Which of 14 crystals of space group I4_1/amd has a formation energy of −1.0094 eV/atom, within 0.1000 eV/atom? We calculated the formation energy one candidate at a time with MACE-MPA-0 in MACE.

The mean nearest-neighbour distance of every candidate is available from earlier calculations and is collected here.

```
candidate  mean nearest-neighbour distance (Å)
TiNbN2                                   2.122
Ta2CN                                    2.159
HfSiS4                                   2.211
HfSiO4                                   1.721
ZnCdO2                                   2.112
HfSiSe4                                  2.371
LaNO4                                    1.568
NaBiS2                                   2.829
CaCu2O2                                  1.947
LuNbO4                                   1.929
ThSiO4                                   1.779
CaZnO2                                   2.109
NiCu                                     2.523
LiSbS2                                   2.720
```

In earlier results for crystals of space group I4_1/amd, the formation energy was mostly higher where the mean nearest-neighbour distance was larger. The search uses this as a guide. The first candidate is LuNbO4, whose formation energy comes out as −3.2004 eV/atom. This is too low, so we turned to a crystal with a larger mean nearest-neighbour distance: NiCu, whose mean nearest-neighbour distance is 2.523 Å, gives 0.0365 eV/atom. A linear estimate from the last two results points to a mean nearest-neighbour distance of about 2.331 Å. Among those left, HfSiSe4 (2.371 Å) is closest, with a result of −0.6825 eV/atom. Joining the last two results by a straight line suggests a mean nearest-neighbour distance of roughly 2.302 Å. The closest remaining candidate is HfSiS4, at 2.211 Å, which yields −0.9692 eV/atom. The target, −1.0094 eV/atom, is thus matched within the tolerance, and the search ends with this crystal after four runs.